## Screening single layers for a given electron affinity

Using GPAW 26.7.0 with WC, we calculate the electron affinity of 11 single layers one at a time until one comes within 0.100 eV of 3.359 eV. The structures used here come from a prior relaxation with r2SCAN. For reference, the following table lists the band gap of each candidate, taken from earlier calculations.

| candidate | band gap (eV) |
|---|---|
| AlTe | 1.87 |
| Sc2Ge2S5 | 0.95 |
| Al6TeSe5 | 1.95 |
| CdBr2 | 3.24 |
| Sn2SeS3 | 1.04 |
| Sb2Se3 | 0.74 |
| HfSn3Se2S6 | 0.45 |
| Sc2Pb2S5 | 0.58 |
| Sc2Sn2S5 | 0.20 |
| SiAs | 1.82 |
| ZrSn2S6 | 0.93 |

Looking at earlier results for single layers, a larger band gap usually comes with a smaller electron affinity. The search makes use of this. The first candidate is Sb2Se3, with an electron affinity of 4.442 eV. The last result is too high, which points to a crystal with a larger band gap. For SiAs, with 1.82 eV, we get 3.542 eV. From a linear estimate based on the last two results, the target lies at a band gap of about 2.04 eV. Among those left, Al6TeSe5 is nearest (1.95 eV) and gives 3.317 eV. It therefore matches the target of 3.359 eV, and the search is complete.